# Adjustment of the Debye temperature of Al2In2SbP3 (Amm2) by variation of share of P replaced by As

Calculations with PBEsol in VASP were used to establish at which share of P replaced by As the Debye temperature of Al2In2SbP3 (Amm2) comes to 273.93 K, with a tolerance of 2.00 K. The runs are restricted to the settings 0, 33.3, 66.7 and 100 %.

Starting at 0 % gave 320.51 K. A value that was too high was obtained with the first run, which used an extreme setting. Settings on one side only are left to be tried. 66.7 % was run next and yielded 285.96 K. From a straight line through the last two points, the target is expected at approximately 90 %, so the nearest available setting, 100 %, was used next, giving 272.55 K. The target of 273.93 K is thereby met within the tolerance, and the search was stopped.

All runs described above are listed in the following table in the order in which they were carried out.

| share replaced (%) | elastic Debye temperature (K) |
|---|---|
| 0 | 320.51 |
| 66.7 | 285.96 |
| 100 | 272.55 |